The task is to find the biaxial strain in the (001) plane at which the volume per atom of SiO2 (rutile) reaches 7.93 Å³, within 0.01 Å³. This is answered by calculations with PBE in VASP 6.6.1. Calculations can be carried out only at the following settings: -1.5, -1, -0.5 and 0 %.

The first run, at 0 %, gives 8.05 Å³. The current value is too high. It is known that stretching a crystal usually gives it more volume, so the search continues with −1 %, which yields 7.93 Å³. This lies within the tolerance of the target value, and no further runs are needed.